For Si3GeO8 (C2/m), we look for the pressure that brings the band gap to 6.211 eV, allowing a deviation of 0.010 eV, and we do so by running HSE06@PBE calculations in GPAW 26.7.0. The starting point for these calculations was a set of structures already relaxed with PBEsol. The only settings at which we can run the calculation are 0, 2, 4 and 6 GPa.

Starting at 4 GPa, we obtain 6.114 eV. This is too low, and a single run does not tell us which way to move, so we make a second run at 2 GPa. It gives 6.017 eV. A straight line through the last two runs reaches the target at about 6.0 GPa. The nearest available setting is 6 GPa, which gives 6.209 eV. The result therefore lies close enough to the target of 6.211 eV, and we stop after three runs.